For TaNbP2 (Pc), we search for the biaxial strain in the (001) plane that brings the volume per atom to 15.953 Å³, accepting any result within 0.020 Å³. All runs use SevenNet-0 in SevenNet. Runs are available at -1.5, -0.75, 0, +0.75 and +1.5 % and at no other settings.

We begin at 0 % and obtain 16.049 Å³. The value obtained so far is too high. Since stretching a crystal usually gives it more volume, the next run uses -1.5 %, which gives 15.863 Å³. At -0.75 %, the available setting closest to the linear estimate of -0.77 % from the last two runs, the result is 15.950 Å³. With this result inside the tolerance, we stop after three runs.

All runs discussed so far are collected in the following table, in the order they were carried out.

| strain (%) | volume per atom (Å³) |
|---|---|
| 0 | 16.049 |
| -1.5 | 15.863 |
| -0.75 | 15.950 |